Which of the crystals that contain oxygen has the wanted maximum atomic orbital moment

Sought is a crystal among 9 crystals that contain oxygen whose maximum atomic orbital moment lies within 0.002 μB of 0.028 μB. Calculations use r2SCAN+SOC in VASP, one candidate after another. The crystal structures were relaxed beforehand with another method, r2SCAN.

Known maximum atomic spin moments of the candidates, from earlier calculations, are listed below.

| candidate | structure | max. spin moment of an atom (μB) |
|---|---|---|
| Sr2ZrRuO6 | I4/m | 1.46 |
| Ba2TaFeO6 | P4/mmm | 3.98 |
| VO2 | Pbcn | 1.14 |
| CaMnO2 | P4/mmm | 4.55 |
| TiGaO3 | R3c | 0.89 |
| FeO | rock salt | 3.67 |
| TaFePb2O6 | P4/mmm | 4.08 |
| BaFe2SnO6 | P4/mmm | 3.40 |
| Sr2LiRuO6 | I4/m | 0.71 |

Guide for the choice: in earlier results for crystals that contain oxygen, the maximum atomic orbital moment is mostly smaller where the maximum atomic spin moment is larger.

1. The search begins with TiGaO3, which gives 0.032 μB.
2. To bring the value down, VO2 is taken next, since its maximum atomic spin moment is larger (1.14 μB). The result is 0.028 μB.

The search therefore ends here, after two runs, with the crystal that reaches 0.028 μB.